Among 15 crystals of four elements, we look for a band gap of 1.941 eV with a tolerance of 0.100 eV. The band gap of each candidate is calculated with PW91 in GPAW, one at a time. All structures had first been relaxed with PBEsol. The properties were then calculated with another method. The table below lists the mean atomic mass of each candidate, which is already known.

| candidate | mean atomic mass (u) |
|---|---|
| SrLaAlO4 (I4mm) | 45.4 |
| MgH2SO5 (C2/c) | 15.4 |
| Ba2TiPbO6 (P4/mmm) | 62.6 |
| Sc2AlInO6 (P-6m2) | 32.8 |
| BaSrTi2O6 (Amm2) | 41.7 |
| GaGeSbSe4 (I-4m2) | 82.9 |
| NiAgAsCl (R3m) | 69.2 |
| Cr4AlCuS8 (F-43m) | 39.6 |
| Ti2SnPbO6 (P4/mmm) | 51.8 |
| TlPbI2Cl (P4/mmm) | 140.2 |
| TiAlBi2O6 (Fm-3m) | 58.9 |
| HfWCN (P3m1) | 97.1 |
| Pt2Re2SnSb (R3m) | 167.2 |
| Sc2AlBiO6 (P-6m2) | 42.2 |
| Rb2HgMoF6 (Fm-3m) | 58.1 |

The choice is guided by earlier results for crystals of four elements. In these, the crystals with a higher mean atomic mass mostly have a smaller band gap.

Starting with Ti2SnPbO6, we obtain 1.054 eV.

The result is below the target. The next choice is a crystal with a lower mean atomic mass: Sc2AlInO6, at 32.8 u. It gives 2.580 eV.

Linear estimate from the last two results: mean atomic mass about 40.8 u. The nearest remaining candidate, BaSrTi2O6 at 41.7 u, gives 1.881 eV.

This crystal meets the target of 1.941 eV within the tolerance. The search ends here, after three runs.